The question is which of 9 point defects in crystals that contain niobium has a defect formation energy of 2.24 eV, within 0.30 eV. I calculated the defect formation energy one candidate at a time with LDA in Quantum ESPRESSO.

I collected the maximum shift of a host atom of the candidates from earlier calculations in this table:

```json
[
  {"candidate": "Ti3NbSi4", "crystal structure": "Pmmm", "defect": "Si vacancy (site 2 of 2), cell of 31 atoms", "max. shift of a host atom (Å)": 0.1},
  {"candidate": "NbO", "crystal structure": "Pm-3m", "defect": "H interstitial, cell of 25 atoms", "max. shift of a host atom (Å)": 0.0},
  {"candidate": "Nb5Ge3", "crystal structure": "I4/mcm", "defect": "Nb vacancy (4-fold site), cell of 31 atoms", "max. shift of a host atom (Å)": 0.2},
  {"candidate": "ScNbPb2O6", "crystal structure": "Amm2", "defect": "O vacancy (next to 1 Nb), cell of 29 atoms", "max. shift of a host atom (Å)": 0.7},
  {"candidate": "NbWO4", "crystal structure": "Cmmm", "defect": "Nb-on-W antisite, cell of 24 atoms", "max. shift of a host atom (Å)": 0.1},
  {"candidate": "NaLiNb2O6", "crystal structure": "R3", "defect": "Na-on-Nb antisite (site 2 of 2), cell of 40 atoms", "max. shift of a host atom (Å)": 0.4},
  {"candidate": "ZrNbO4", "crystal structure": "P-4m2", "defect": "Nb-on-Zr antisite, cell of 24 atoms", "max. shift of a host atom (Å)": 0.1},
  {"candidate": "HfTaNb2N4", "crystal structure": "Pmm2", "defect": "Hf vacancy, cell of 31 atoms", "max. shift of a host atom (Å)": 0.1},
  {"candidate": "BaNbO3", "crystal structure": "P6_3/mmc", "defect": "H interstitial, cell of 31 atoms", "max. shift of a host atom (Å)": 0.2}
]
```

For point defects in crystals that contain niobium, earlier results show that those with a larger maximum shift of a host atom mostly have a higher defect formation energy, so I used that to guide the choice.

The first candidate is the Na-on-Nb antisite in NaLiNb2O6, and its defect formation energy comes out as 13.65 eV.

With the value too high, the next candidate is the Si vacancy in Ti3NbSi4, with a smaller maximum shift of a host atom (0.1 Å). It yields 2.20 eV.

So this is the crystal I was looking for.